Calculations with PET-OMat-S, performed in UPET, were used to establish at which biaxial strain in the (100) plane the mean nearest-neighbour distance of Ni3IrSi2Ge2 (Pm) came to 2.374 Å within a tolerance of 0.002 Å. Only the settings 0, +1.5, +3 and +4.5 % were accessible to the calculations.

A first calculation was carried out at 0 % and gave 2.352 Å. The current value was too low, and because stretching a crystal usually moves its atoms apart, the search turned to the side this implied. At +3 % the result was 2.375 Å. The value was within the tolerance, so the search concluded after two runs.